The task is to find, among 9 crystals of two elements, a crystal with a mean nearest-neighbour distance of 2.505 Å, within 0.010 Å. Each candidate is calculated in turn with PBEsol in VASP 6.6.1.

Below, each candidate is listed with its mean atomic mass, which we already know.

| candidate | mean atomic mass (u) |
|---|---|
| In4Se3 (Pnnm) | 99.46 |
| FeNi (I4_1/amd) | 57.27 |
| AlW (P3m1) | 105.41 |
| NbN (P-62m) | 53.46 |
| HfW2 (cubic Laves) | 182.06 |
| NiCu7 (Fm-3m) | 62.94 |
| Ca3Ag8 (Im-3m) | 89.38 |
| AlAu (Cmmm) | 111.98 |
| ZrTa (P-3m1) | 136.09 |

We let earlier results for crystals of two elements guide the choice. In those, the ones with a higher mean atomic mass mostly have a larger mean nearest-neighbour distance.

For NbN, the first candidate, we obtain 2.074 Å.

Too low. We move to AlAu, whose mean atomic mass is higher at 111.98 u, and get 2.648 Å.

Drawing a straight line through the two latest results suggests a mean atomic mass of about 97.40 u. The closest remaining candidate is In4Se3 (99.46 u), which gives 2.720 Å.

Against expectation, In4Se3 ends up further from the target. The mean atomic mass is only part of the picture, and the search continues. Since the result is above the target, we pick a crystal with a lower mean atomic mass, namely NiCu7 (62.94 u). It gives 2.511 Å.

This is close enough, so the search ends with this crystal after four runs.